**The ionisation energy of films with (100) faces and the search for a prescribed value**

An ionisation energy of 5.988 eV, within 0.100 eV, is to be found among 11 films with (100) faces. Calculations with PBE in the unnamed code are carried out for one candidate at a time.

For each candidate, the band gap has already been calculated. The values are given below.

| candidate | crystal structure | film | band gap (eV) |
|---|---|---|---|
| Ga2TeS2(100) | I4_1md | 14.5 Å | 1.815 |
| Ga3As2P(100) | Imm2 | 4.0 Å | 1.667 |
| SnSiO4(100) | I-4 | 5.3 Å | 2.459 |
| Sn4PbTe4Se(100) | I4mm | 6.8 Å | 0.251 |
| Sr2HfSnO6(100) | I4/m | 8.7 Å | 2.450 |
| Li3AgBrCl3(100) | I4mm | 10.3 Å | 2.691 |
| Sr2NiWO6(100) | I4/m | 5.6 Å | 0.655 |
| InHO2(100) | Pmn2_1 | 10.0 Å | 1.529 |
| AlGaO3(100) | C2/m | 6.0 Å | 3.067 |
| Al3AsN2(100) | – | 10 Å, As at the surface | 1.353 |
| Na4MgTe2Cl2(100) | I4/mmm | 11.8 Å | 1.418 |

Among films with (100) faces, earlier results indicate that the ionisation energy is mostly higher where the band gap is larger. The candidates are selected with this in mind.

For the first candidate, Sn4PbTe4Se(100), the calculation gives 4.395 eV.

A crystal with a larger band gap is needed because the last value is too low. The choice falls on Na4MgTe2Cl2(100) (band gap 1.418 eV), which gives 4.302 eV.

For Na4MgTe2Cl2(100), the result departs from the target instead of approaching it. The band gap therefore cannot be the sole guide, and the search goes on. To raise the result, a crystal with a larger band gap is required, and Li3AgBrCl3(100), with 2.691 eV, is selected. It gives 5.891 eV.

Since this value lies within the tolerance, the crystal is identified as the one that was sought, three runs having been made in all.